The aim of this part is to find the biaxial strain in the (001) plane at which the density of GeN2 (Pa-3) reaches 6.430 g/cm³, to within 0.007 g/cm³, using r2SCAN calculations in the unnamed plane-wave code. Only the settings 0, +0.5, +1 and +1.5 % were available for the runs.

Starting at +1.5 %, the calculation returns 6.383 g/cm³. It is known that stretching a crystal usually lowers its density. As the current value was too low, this pointed towards +1 %, and that run returned 6.431 g/cm³. As this falls within the allowed deviation from 6.430 g/cm³, the search stopped here, having taken two runs in total.